Among 15 crystals of space group Cmmm that contain oxygen, we look for one with a minimum direct gap of 2.281 eV within 0.100 eV. PBEsol calculations in Quantum ESPRESSO 7.5 handle one candidate after the other. Earlier calculations supply these values of the formation energy for the candidates:

```
candidate	formation energy (eV/atom)
MgZn3O4	-1.720
Ba2SrHf3O9	-3.446
K3TaNb2O9	-2.661
ScNbO4	-3.125
Ba3Zr2HfO9	-3.423
Ba2SrSn3O9	-2.258
BaCa2Ti3O9	-3.206
Ca3MgO4	-2.923
MgTa2O6	-2.890
MgNb2O6	-2.755
BaSr2Ti3O9	-3.257
Ba2Cl2O	-2.547
ScAsO4	-2.190
BaTi3Pb2O9	-2.667
Hf3TiO8	-3.374
```

Among crystals of space group Cmmm that contain oxygen, a higher formation energy mostly goes with a smaller minimum direct gap, according to earlier results. The search uses this to pick candidates.

K3TaNb2O9 comes first and gives a minimum direct gap of 2.002 eV.

Since the value is too low, we move to a lower formation energy and calculate MgNb2O6 (-2.755 eV/atom), which yields 2.335 eV.

This crystal reaches the target of 2.281 eV within the tolerance, and the search stops.